The aim is to find the share of Si replaced by Sn that brings the volume per atom of Si3N4 (P6_3/m) to 16.5 Å³, to within 0.3 Å³. Calculations use r2SCAN in VASP 6.6.1. Runs can only be done at 0, 16.7, 50, 83.3 and 100 %.

We start at 16.7 % and obtain 11.3 Å³. Too low so far. To find the right direction, a second run at 50 % is made, giving 13.3 Å³. The step went the right way but not far enough, so we go on to 100 %. It gives 16.7 Å³. Since this falls within the tolerance, no further run is needed.